# Which pressure gives Ba2ZrTiO6 (P4/mmm) the lattice parameter a we want

At what pressure does Ba2ZrTiO6 (P4/mmm) reach a lattice parameter a of 4.1139 Å, to within 0.0050 Å? I run rigid-ion Morse calculations in LAMMPS to answer that. I can run the calculations at 0, 4, 8, 12 and 16 GPa and at no other settings.

My first run is at 12 GPa. It gives 4.0641 Å. So far the value comes out too low. I choose 4 GPa next because pressure usually shortens the lattice parameters, and it gives 4.1163 Å. This meets the target 4.1139 Å within the tolerance, so no further runs are needed. Interpolating between the results, I estimate exactly 4.1139 Å at about 4.37 GPa.